**Target Young's modulus within a set of crystals of space group Cmmm**

This section searches 12 crystals of space group Cmmm for one with a Young's modulus of 52.24 GPa within 7.00 GPa. Each candidate's Young's modulus is calculated in turn with MACE-MPA-0, using MACE.

Earlier calculations give the following values of volume per atom for the candidates.

```
candidate     volume per atom (Å³)
Al3Ni2Cu                    12.281
Fe2CoNi9                    11.101
Fe7Pt                       12.546
FeCo2Sn3                    17.248
ZnFe5                       12.136
Ba2SrHf2TiO9                14.029
Co3Ni2Ru5                   12.427
Ir2RuWO8                    11.320
GeSnS2O2                    16.275
RuPbO4                      13.165
Pb6Te4SeS                   33.294
Ba2YNi4O8                   13.939
```

For crystals of space group Cmmm, previous results indicate that the Young's modulus is mostly lower where the volume per atom is larger, and the search makes use of this.

The search starts with GeSnS2O2, which gives 92.77 GPa. This is too high, so a crystal with a larger volume per atom comes next: FeCo2Sn3, whose volume per atom is 17.248 Å³. It gives 159.56 GPa. FeCo2Sn3 does not follow the expected trend: its result is further from the target. The volume per atom alone is therefore not a reliable guide, and the search carries on. Since the result is above the target, Pb6Te4SeS is chosen next for its larger volume per atom of 33.294 Å³. Its result is 50.35 GPa. With this the search is complete after three runs: this is the crystal required.